**Finding a wanted maximum zone-centre phonon frequency without LO shift among crystals that contain caesium**

Which of 13 crystals that contain caesium reaches a maximum zone-centre phonon frequency without LO shift of 230.2 cm⁻¹, within 30.0 cm⁻¹? PBE calculations in Quantum ESPRESSO test one candidate at a time. The volume per atom of every candidate is known from earlier calculations and listed below.

```
candidate            volume per atom (Å³)
CsTlI2 (P4/mmm)                     44.67
CsInI2 (P-3m1)                      51.71
CsTlBr2 (P-3m1)                     44.20
Cs2Au2Br3Cl3 (Fmm2)                 35.21
Cs2PbCl6 (Fm-3m)                    35.37
Cs2PtCl6 (Fm-3m)                    32.93
CsCl (rock salt)                    44.15
Cs2NaInCl6 (Fm-3m)                  31.06
CsBr (rock salt)                    50.38
CsClO4 (F-43m)                      22.18
CsO (Immm)                          27.43
Cs2LiLuCl6 (Fm-3m)                  29.15
CsRbSnCl6 (F-43m)                   32.88
```

Among crystals that contain caesium, those whose volume per atom is larger have mostly shown a lower maximum zone-centre phonon frequency without LO shift in earlier results. The search uses this as a guide. Starting with Cs2LiLuCl6, the calculated maximum zone-centre phonon frequency without LO shift is 269.0 cm⁻¹. To come down, the next choice is Cs2NaInCl6, whose volume per atom of 31.06 Å³ is larger. It gives 267.2 cm⁻¹. The result is too high. Next comes CsRbSnCl6, whose volume per atom is larger (32.88 Å³). It gives 282.2 cm⁻¹. Against the rule of thumb, CsRbSnCl6 lands further from the target. The volume per atom alone does not decide the result, and the search continues. To come down, the next choice is Cs2Au2Br3Cl3, whose volume per atom of 35.21 Å³ is larger. It gives 316.2 cm⁻¹. Cs2Au2Br3Cl3 breaks the rule of thumb and moves away from the target. Since volume per atom is not all that counts, the search goes on. To come down, the next choice is Cs2PbCl6, whose volume per atom of 35.37 Å³ is larger. It gives 247.7 cm⁻¹. With this result the search has found its crystal, after five runs.